## The formation energy of crystals that contain titanium: a search for a target value

Among 13 crystals that contain titanium, which one has a formation energy of -0.69 eV/atom, within 0.10 eV/atom? To answer this, we calculate the formation energy with PBE in the unnamed code, one candidate after another.

For every candidate, the mean atomic mass is already known. The table lists it.

| candidate | structure | mean atomic mass (u) |
|---|---|---|
| BaSrHfTiO6 | F-43m | 55 |
| ZrHfTi2O8 | P2 | 41 |
| TiTaMo2 | C2/m | 105 |
| Na2TiMoO6 | P4/mmm | 29 |
| Ti2CuAg | P4mm | 67 |
| Ti2AlN3 | C2/m | 27 |
| Ti2Nb3N5 | R-3m | 44 |
| Ti2NiIrGe2 | Pmn2_1 | 82 |
| KLuTi2O6 | Amm2 | 41 |
| TiPdPt2 | P4mm | 136 |
| Y2TiAlO6 | P4/mmm | 35 |
| NaLaTi4Pb2O12 | P-42m | 48 |
| Ti2GeSnO8 | Immm | 35 |

Earlier results for crystals that contain titanium show a pattern. Those with a higher mean atomic mass mostly have a higher formation energy. This guides the choice of candidates. A first calculation, for Ti2AlN3, gives a formation energy of -1.44 eV/atom. The value is too low. A higher mean atomic mass is called for, so NaLaTi4Pb2O12 comes next (48 u). The result is -2.64 eV/atom. This result for NaLaTi4Pb2O12 runs against the rule of thumb. Other factors besides the mean atomic mass play a part. The search proceeds. Since the value lies below the target, Ti2NiIrGe2 follows, with its higher mean atomic mass of 82 u. It yields -0.68 eV/atom. With this result the target is met. The search ends here.